# A target density among crystals of space group P4/mmm

Calculations with PBE in VASP are run on one candidate at a time to find which of 12 crystals of space group P4/mmm has a density of 5.05 g/cm³, within 0.20 g/cm³.

The following table lists the candidates together with their mean atomic masses, which were available beforehand.

| candidate | mean atomic mass (u) |
|---|---|
| Ca3H2C | 22 |
| Zn2CdSe3 | 80 |
| Ca3Zr2N | 53 |
| Be2NiH | 19 |
| InSe5 | 85 |
| Si4C | 25 |
| Li4C2F | 10 |
| Ga2GeO3 | 43 |
| LuBeSi4 | 49 |
| Bi4C | 170 |
| Ti5W | 71 |
| TiO | 32 |

In earlier results for crystals of space group P4/mmm, a higher density mostly appears together with a higher mean atomic mass, and the search used this relation to decide which candidates to calculate.

A first calculation, for Si4C, returns 2.38 g/cm³. To bring the value up, the search turns to Zn2CdSe3, which has a higher mean atomic mass of 80 u. Its result is 3.43 g/cm³. From a straight line through the previous two points, the target should correspond to a mean atomic mass of about 165 u. The candidate nearest to this is Bi4C, with 170 u, which gives 9.75 g/cm³. A straight line through the last two results puts the target at a mean atomic mass of about 103 u. Of the candidates left, InSe5 comes closest, with 85 u, and gives 5.01 g/cm³. This crystal is the one that was looked for, and the search stopped here.